The band gap of WS2 (single layer) is to be brought to 1.79 eV, within 0.03 eV, by choosing the share of S replaced by Se. r2SCAN calculations in VASP are used. Runs can be made at 0, 16.7, 66.7, 83.3 and 100 % only.

The search starts at 0 %. This gives 1.91 eV. A result that is too high at an extreme setting leaves settings on one side only. The search therefore continued with 66.7 %. This run gave 1.72 eV. Since the target lies between the values at 0 % and 66.7 %, the next setting is 16.7 %. It yields 1.88 eV. The search ended without a suitable setting. The settings 16.7 % and 66.7 % are neighbours, and the target lies between their results. Neither result is within the tolerance. The closest is 66.7 %, with 1.72 eV. Linear interpolation places the target of 1.79 eV at about 45 %.

The table below lists all runs described above, in the order in which they were made.

```
share replaced (%),band gap (eV)
0,1.91
66.7,1.72
16.7,1.88
```